Finding the share of Si replaced by Sn that gives Si2GeN4 (P2_1/m) a target mean nearest-neighbour distance

The task is to find the share of Si replaced by Sn at which Si2GeN4 (P2_1/m) has a mean nearest-neighbour distance of 1.92 Å, to within 0.01 Å. The calculations use PBEsol in VASP 6.6.1. Keep in mind that runs are possible only at 0, 25, 50, 75 and 100 %.

We begin with 0 %, which gives 1.75 Å.

With the first run at one end of the range giving too low a value, the search can only continue toward the other end. The next step is 25 %, which yields 1.78 Å.

That step helped but did not reach the target, so we continue to 75 % and get 1.87 Å.

The direction was right, the step too short. At 100 %, further on, the result is 1.92 Å.

This matches the target of 1.92 Å within the tolerance, so the search stops after four runs.